# How the mean nearest-neighbour distance of Cs3RbCl4 (Cmmm) depends on biaxial strain in the (001) plane

I ran PBE in VASP to find the biaxial strain in the (001) plane at which Cs3RbCl4 (Cmmm) reaches a mean nearest-neighbour distance of 3.61 Å. The tolerance was 0.01 Å. At the moment the only settings I can compute are -1, 0, +1 and +2 %.

At 0 %, the first result is 3.57 Å. Right now the value is too low. Since stretching a crystal usually moves its atoms apart, I moved to +2 %. The value there is 3.61 Å. That is close enough to the target of 3.61 Å, and I stopped there.